A density of 6.038 g/cm³, within 0.100 g/cm³, is wanted from one of 9 crystals of space group Pmmm. Calculations with PBE in VASP 6.6.1 test the candidates one after another.

The table gives the known mean atomic mass of each candidate.

| candidate | mean atomic mass (u) |
|---|---|
| Zn2Sn2TeSe3 | 92 |
| HfPdWSi | 124 |
| Hf3GeO8 | 61 |
| MnCoPd2 | 82 |
| SiGe3O8 | 31 |
| Na2In3SnPb2 | 115 |
| BaSrTiSnO6 | 49 |
| TiNbW2O8 | 53 |
| TaNb3O8 | 49 |

Among crystals of space group Pmmm, those with a higher mean atomic mass mostly have a higher density, according to earlier results. The search follows this.

We start with HfPdWSi, which gives 12.814 g/cm³.

The result exceeds the target, so a lower mean atomic mass is needed. SiGe3O8 has 31 u and gives 5.556 g/cm³.

This lies below the target. We move to a higher mean atomic mass and pick BaSrTiSnO6 (49 u). It gives 6.030 g/cm³.

This is the crystal we looked for.